The search covers 10 crystals of space group C2/m that contain oxygen and stops at one whose maximum zone-centre phonon frequency without LO shift is 869 cm⁻¹, within 9 cm⁻¹. Calculations use r2SCAN in the unnamed code, one candidate per run. The following table lists the mean nearest-neighbour distance for each candidate, taken from earlier calculations.

```
candidate,mean nearest-neighbour distance (Å)
NbInO4,1.9404
Si3SnO8,1.8014
Na2HfZnO4,2.1709
SnO2,1.9875
GaIn2Cu3O6,1.9065
ThHf2O6,2.0574
TiO2,1.8506
Ca2LaTaO6,2.1017
ScIn2Cu3O6,1.9103
TiSi3O8,1.7839
```

Among crystals of space group C2/m that contain oxygen, a larger mean nearest-neighbour distance mostly goes with a lower maximum zone-centre phonon frequency without LO shift, according to earlier results. This guides the choice of candidates.

Calculation of Si3SnO8 comes first and gives 901 cm⁻¹. With the value too high, GaIn2Cu3O6 follows, with a larger mean nearest-neighbour distance of 1.9065 Å. It yields 690 cm⁻¹. The last two results define a straight line that meets the target at a mean nearest-neighbour distance of about 1.8173 Å. The nearest remaining candidate, TiO2 at 1.8506 Å, yields 851 cm⁻¹. Result of the search: no match. Over three runs, the computed values together with the search rule have placed the expected mean nearest-neighbour distance between 1.8014 Å and 1.8506 Å, and no untried candidate is in that range. The closest value obtained is 851 cm⁻¹ for TiO2.